**Reaching a target in-plane stress in GaIn3P4 (P-4m2) by varying the biaxial strain in the (001) plane**

Which biaxial strain in the (001) plane gives GaIn3P4 (P-4m2) an in-plane stress of 0.72 GPa, within 0.10 GPa? We find out by calculation with PBE in VASP. Runs are available only at -1.6, -0.8, +0.8 and +1.6 %.

First run: at -1.6 %, the result is -1.57 GPa.
So far the value is too low. We know that more stretching needs more tensile stress. The search therefore moves to -0.8 %. The result is -0.76 GPa.
By a linear estimate, the target lies at about +0.66 %. The nearest setting available is +0.8 %, which yields 0.72 GPa.
The target was 0.72 GPa. This result lies within the tolerance, so we stop after three runs.